Runs with PBEsol+SOC in FLEUR MaX-R8.1 determine at which pressure the Fermi velocity of Ru (hcp) equals 7.19 ×10⁵ m/s, within 0.01 ×10⁵ m/s. All calculations use structures relaxed beforehand with PBEsol. Only the settings 0, 2, 4 and 8 GPa are available for runs.

At 0 GPa, the first calculation yields 6.98 ×10⁵ m/s. The opening run at the extreme setting falls short of the target. This leaves settings on one side only, and 4 GPa comes next, with a result of 7.08 ×10⁵ m/s.

The last two runs, joined by a straight line, point to roughly 8.4 GPa. At 8 GPa, the nearest available setting, the result is 7.19 ×10⁵ m/s. This lies within the tolerance of the target, so the search ends here.